## Searching crystals of space group P-4m2 for a target estimated Vickers hardness

The aim is to find, among 9 crystals of space group P-4m2, one with an estimated Vickers hardness of 5.66 GPa, within a tolerance of 0.20 GPa. The calculations use LDA in CP2K and are done one candidate at a time. For each candidate, the volume per atom from earlier calculations is as follows.

| candidate | volume per atom (Å³) |
|---|---|
| Ge3C | 16.1 |
| In2AsP | 26.2 |
| Ga2SbAs | 25.0 |
| GeSn2C | 20.6 |
| Al2AsP | 21.1 |
| InBSb2 | 24.8 |
| In2PN | 19.7 |
| Si3Ge | 20.1 |
| GaInSb2 | 30.7 |

We rely on a trend seen in earlier results for crystals of space group P-4m2. Those with a larger volume per atom mostly have a lower estimated Vickers hardness.

The first candidate is Si3Ge, whose estimated Vickers hardness comes out at 9.69 GPa. The result lies above the target, so the search moves to a larger volume per atom. Ga2SbAs, at 25.0 Å³, gives 5.75 GPa. This crystal meets the target of 5.66 GPa, and the search stops after two runs.